We look for the biaxial strain in the (001) plane that brings the volume per atom of Ba2TiSnO6 (P4/mmm) to 13.546 Å³. A deviation of 0.030 Å³ is allowed. The method is PBE, in CP2K. The choice of setting is limited to -3, -2, -1 and 0 %.

The calculation at 0 % comes first. It gives 14.100 Å³. The result is too high. Recall that stretching a crystal usually gives it more volume. We therefore try -1 % and get 13.914 Å³. The last two runs give a straight line. It reaches the target at about -3.0 %. We run at -3 %, the nearest setting, and get 13.558 Å³. This is within the tolerance of the target value. We stop here after three runs.

The table gives every run from above, in the order of calculation.

| strain (%) | volume per atom (Å³) |
|---|---|
| 0 | 14.100 |
| -1 | 13.914 |
| -3 | 13.558 |